Searching crystals that contain gold for a target shear modulus

Which of 9 crystals that contain gold has a shear modulus of 11.8 GPa, within 1.0 GPa? We calculate the shear modulus for one candidate at a time, with PET-OMAD-S in UPET.

For each candidate, the volume per atom comes from earlier calculations. They are listed here.

```
candidate            volume per atom (Å³)
LaAuSb2 (P4/nmm)                    25.27
Zn3Cu5Au4 (P321)                    14.00
Al4AuPd (R-3m)                      17.52
InAuTe2 (R3m)                       32.92
MgZnAu2Pt8 (Cm)                     15.25
AlAuTe2 (R-3m)                      23.52
Mg4AgAu3Sb4 (P-43m)                 22.46
Zn3Cu2Au7 (P-62m)                   15.48
AuRh3 (Cmmm)                        14.27
```

Earlier results for crystals that contain gold show a pattern. Those with a larger volume per atom mostly have a lower shear modulus. This guides the choice of the next candidate.

The search begins with MgZnAu2Pt8. The calculation gives 54.1 GPa. The result is above the target. We turn to a crystal with a larger volume per atom: AlAuTe2, at 23.52 Å³. Its result is 24.5 GPa. A linear estimate puts the ideal volume per atom at about 27.07 Å³. Among those left, LaAuSb2 is nearest with 25.27 Å³. It gives 30.0 GPa. The result for LaAuSb2 moved away from the target, against the rule of thumb. So the volume per atom is not all that counts. The search goes on. To bring the value down, we need a larger volume per atom. InAuTe2 has 32.92 Å³ and gives 11.8 GPa. This is the crystal the search was looking for.